For Hf4CuAu (C2/m), the biaxial strain in the (001) plane is sought at which the mean nearest-neighbour distance equals 2.8679 Å to within 0.0020 Å. The calculations use MACE-MPA-0 in MACE. Runs can be carried out at the following settings only: -3, -2, -1 and 0 %.

The first run, at 0 %, gives 2.9007 Å. As stretching a crystal usually moves its atoms apart, and the present result is too high, the setting -1 % lies on the appropriate side. Its run gives 2.8847 Å. A linear estimate through the two latest runs gives about -2.0 %. The run at the nearest setting, -2 %, yields 2.8682 Å. This agrees with the target of 2.8679 Å within the tolerance. The search stops.